## MgSe (wurtzite): finding the right biaxial strain in the (11-20) plane for a target density

What biaxial strain in the (11-20) plane puts the density of MgSe (wurtzite) at 3.15 g/cm³? Within 0.01 g/cm³ is good enough. We try settings one by one with PBEsol in VASP 6.6.1. Runs are possible at 0, +1.5, +3 and +4.5 %. That's the full list.

We start at 0 %. That gives 3.28 g/cm³. Right now we are too high. Here is the physics: stretching a crystal usually lowers its density. That points to +1.5 %. The result is 3.23 g/cm³.

The straight line through the last two results reaches the target near +3.9 %. So next is +4.5 %, the closest we have. That gives 3.13 g/cm³. We know it's between +1.5 % and +4.5 %. Try +3 %. That gives 3.18 g/cm³. +3 % and +4.5 % are neighbours. The target of 3.15 g/cm³ lies between their results. Neither result is within the tolerance, though. The closest is +4.5 %, with 3.13 g/cm³. A straight line between the two reaches 3.15 g/cm³ at about +3.9 %.